## Finding the pressure that gives MgZr2Hf (Pmm2) a prescribed mean nearest-neighbour distance

For MgZr2Hf (Pmm2), the mean nearest-neighbour distance depends on the pressure. The aim is to find the setting that gives 3.099 Å within a tolerance of 0.005 Å, and PET-MAD-S 1.6 calculations in UPET are used for this. It is assumed that runs are possible at 0, 2, 4, 6 and 8 GPa and at no other settings.

A first run is made at 0 GPa, and a value of 3.138 Å is obtained.

It is known that pressure usually brings the atoms closer together. With the current value too high, the setting is therefore moved to 2 GPa, and 3.110 Å is obtained.

A further step in the same direction is needed. At 6 GPa, the calculation gives 3.061 Å.

The results at 2 GPa and 6 GPa bracket the target. A run is therefore made at 4 GPa, between the two, and 3.084 Å is found.

Between 2 GPa and 4 GPa, which are neighbours among the available settings, the result passes through 3.099 Å. Neither value is within the tolerance, however. The setting 2 GPa comes closest, giving 3.110 Å. If a straight line is drawn between the two results, the target is met at about 2.8 GPa.